NaBeSb (P6_3/mmc): adjusting biaxial strain in the (0001) plane to reach a set maximum zone-centre phonon frequency without LO shift

The question was at which biaxial strain in the (0001) plane the maximum zone-centre phonon frequency without LO shift of NaBeSb (P6_3/mmc) reaches 407.44 cm⁻¹, within 2.00 cm⁻¹. We answered it with SevenNet-0+D3(BJ) calculations in SevenNet 0.13.0. Calculations could be set up at -2.4, -1.6, -0.8 and 0 % and at no other settings.

A first run was made at 0 % and gave 395.72 cm⁻¹.

After the first run at the end of the range gave too low a value, the only settings left were on one side of it. We ran -0.8 % next. The result was 403.66 cm⁻¹.

Still short of the target, though moving the right way. We went on to -2.4 %, which gave 422.67 cm⁻¹.

With the target between the runs at -2.4 % and -0.8 %, we chose -1.6 % from the range between them. The result was 412.50 cm⁻¹.

No setting met the target. -1.6 % and -0.8 % are neighbours among the available settings and their results bracket 407.44 cm⁻¹, but neither was within the tolerance. The closest was -0.8 %, with 403.66 cm⁻¹. A straight line between the two results reaches the target at about -1.14 %.